**A crystal with the wanted minimum direct gap among crystals of two elements**

Among 9 crystals of two elements, I look for one with a minimum direct gap of 2.518 eV, within 0.200 eV, calculating one candidate at a time with PBEsol0 in the unnamed code. The geometries are those relaxed with PBE, a separate step with another method. Here is the known mean atomic mass of every candidate.

```
candidate           mean atomic mass (u)
ZnF2 (rutile)                      34.46
CsAu (CsCl type)                  164.94
ZnS (P6_3mc)                       48.72
InAs (zinc blende)                 94.87
RbAu (CsCl type)                  141.22
SnO2 (P3_221)                      50.24
SiGe (P3m1)                        50.36
GeO2 (P3_221)                      34.88
La2O3 (P-3m1)                      65.16
```

For crystals of two elements, earlier results show the minimum direct gap mostly falling as the mean atomic mass rises. I use this to pick the next candidate.

1. My first calculation is for ZnS and gives 3.788 eV.
2. The value is too high. Next is La2O3, with a higher mean atomic mass of 65.16 u, and it gives 6.144 eV.
3. La2O3 goes the wrong way, contrary to the rule of thumb. The mean atomic mass alone does not decide the result. Since the result lies above the target, I pick RbAu, whose mean atomic mass is higher at 141.22 u. It gives 2.646 eV.

This lies within the tolerance, so the search ends with this crystal after three runs.